# Screening crystals that contain niobium by net spin moment per atom

We calculate the net spin moment per atom of 9 crystals that contain niobium one by one with SCAN in VASP 6.6.1 until one reaches 0.171 μB within 0.010 μB. All structures have already been relaxed with PBE, and we use them as they are.

The following table collects the density of states near the Fermi level of the candidates from earlier calculations.

```
candidate           DOS within 0.2 eV of the Fermi level (states/eV per atom)
Sr2NbRuO6 (I4/m)                                                        0.312
Ca2NbRuO6 (I4/m)                                                        0.247
NbVC2 (P-6m2)                                                           0.511
NbRuPb2O6 (P4/mmm)                                                      0.477
NbRuO4 (Cmmm)                                                           0.344
NbNi3 (Cu3Au type)                                                      1.391
Ba2NbRuO6 (P4/mmm)                                                      0.469
Nb2VCN2 (P-3m1)                                                         0.637
Ba2NbRuO6 (Fm-3m)                                                       0.323
```

The choice follows a trend from earlier results for crystals that contain niobium: where the density of states near the Fermi level is higher, the net spin moment per atom is mostly larger. The first candidate is NbRuO4, and its net spin moment per atom comes out at 0.200 μB. The result is too high, so we move to a crystal with a lower density of states near the Fermi level: Ca2NbRuO6, with 0.247 states/eV per atom. It gives 0.100 μB. The linear estimate through the last two points is a density of states near the Fermi level of 0.316 states/eV per atom. The nearest candidate still open is Sr2NbRuO6, with 0.312 states/eV per atom. The result is 0.100 μB. To bring the value up, we take Ba2NbRuO6 (Fm-3m), a crystal with a higher density of states near the Fermi level of 0.323 states/eV per atom. The result is 0.100 μB. After four runs, the search stops here. The results point to a density of states near the Fermi level between 0.323 states/eV per atom and 0.344 states/eV per atom for the wanted crystal, yet no untried candidate lies in that interval. The nearest value comes from NbRuO4, with 0.200 μB.